# The in-plane stress of ZnAl6SiN8 (Pm) as a function of biaxial strain in the (010) plane: locating the target

The question for ZnAl6SiN8 (Pm) is at which biaxial strain in the (010) plane its in-plane stress reaches -2.977 GPa, within 0.600 GPa. We are answering it with PBE calculations in the unnamed code. The available settings are -1.5, -0.75, +0.75 and +1.5 %, and nothing in between can be run.

Starting from -1.5 %, we get -5.747 GPa. So far the result is too low. Since more stretching needs more tensile stress, we moved to -0.75 % next, and that gave -2.884 GPa. That is within the tolerance, so the search ends here after two runs. An interpolation between the runs puts the setting for exactly -2.977 GPa at about -0.774 %.